**Searching among crystals that contain aluminium for a chosen bulk modulus**

Our question is which of 12 crystals that contain aluminium has a bulk modulus of 139.2 GPa, allowing a tolerance of 4.0 GPa. We calculate the bulk modulus with MACE-MPA-0 in MACE, one candidate after another.

Before we start, it helps to look at what earlier calculations tell us. The following table gives the formation energy for each candidate.

| candidate | structure | formation energy (eV/atom) |
|---|---|---|
| Hf4AlGaPt2 | Pmmm | -0.6659 |
| Al8Co3NiCu3Pt | Pmm2 | -0.5051 |
| Al5Cu | P2/m | -0.0202 |
| Al3NiCuRu3 | Amm2 | -0.4301 |
| Al2In2SbAs2P | P1 | -0.2947 |
| Al2In3Sb4P | R3m | -0.1464 |
| Al4As3P | I-42m | -0.5228 |
| La3AlO6 | Cm | -3.4079 |
| AlP | WC type | -0.1628 |
| AlAs | rock salt | -0.2163 |
| BaTaAlPbO6 | F-43m | -2.7555 |
| AlGa3In2AsP5 | Cm | -0.3619 |

To choose among the candidates, we rely on earlier results for crystals that contain aluminium. In those, a higher formation energy has mostly been accompanied by a lower bulk modulus. For Al2In3Sb4P, the first candidate, the result is 47.4 GPa. Since the result is too low, the next candidate should have a lower formation energy. BaTaAlPbO6, at -2.7555 eV/atom, gives 163.1 GPa. To bring the value down toward the target, we pick a crystal with a higher formation energy, namely Hf4AlGaPt2 with -0.6659 eV/atom. It yields 140.1 GPa. Since this result falls within the tolerance, we have found the crystal that matches 139.2 GPa, after three runs.